### Which of the crystals of space group R3m has the wanted bulk modulus?

We want to find, among 12 crystals of space group R3m, a crystal with a bulk modulus of 139 GPa, allowing 4 GPa either way. The bulk modulus is calculated one candidate after another with MACE-MPA-0 in MACE. The mean nearest-neighbour distance of every candidate is already known from earlier calculations, and the values are collected in the following table.

```
candidate    mean nearest-neighbour distance (Å)
In2CS                                     2.2792
Ge2PbC                                    2.1856
Ti7VC4                                    2.0617
MgZnO2                                    1.9923
SnPb4Te2Se3                               3.1435
Cu3AgPt                                   2.6317
AlCuO2                                    1.8279
GaAuTe2                                   2.6884
GaB3Sb3P                                  2.1690
TiVC                                      2.0566
Al4Ga3As3P4                               2.3990
Zn4HgSeS4                                 2.3922
```

For crystals of space group R3m, earlier results indicate that mean nearest-neighbour distance and bulk modulus mostly run against each other. A larger mean nearest-neighbour distance tends to mean a smaller value of bulk modulus, and we let this steer the search.

For TiVC, our first candidate, the result is 173 GPa. We are above the target and therefore move to a larger mean nearest-neighbour distance. For Zn4HgSeS4, at 2.3922 Å, we find 61 GPa. A straight line through the last two results puts the target at a mean nearest-neighbour distance of about 2.1585 Å. Of the candidates left, GaB3Sb3P comes nearest with 2.1690 Å, and it gives 97 GPa. This is too low, so we turn to a crystal with a smaller mean nearest-neighbour distance: Ti7VC4, whose mean nearest-neighbour distance is 2.0617 Å. It gives 135 GPa. This crystal is therefore the one we were looking for.